For InN (zinc blende), the share of In replaced by Al giving a transverse speed of sound of 4.1 km/s within 0.2 km/s is located with PBEsol calculations in the unnamed code. The settings available for runs are limited to 25, 50, 75 and 100 %.

At 50 %, a value of 3.8 km/s is obtained.

Too low. A second run at 75 % is needed to establish the direction and gives 4.6 km/s.

The target of 4.1 km/s is bracketed by the adjacent settings 50 % and 75 %, neither of which is close enough. The best available result is therefore 3.8 km/s, from 50 %. A straight line between the two results reaches 4.1 km/s at approximately 59 %.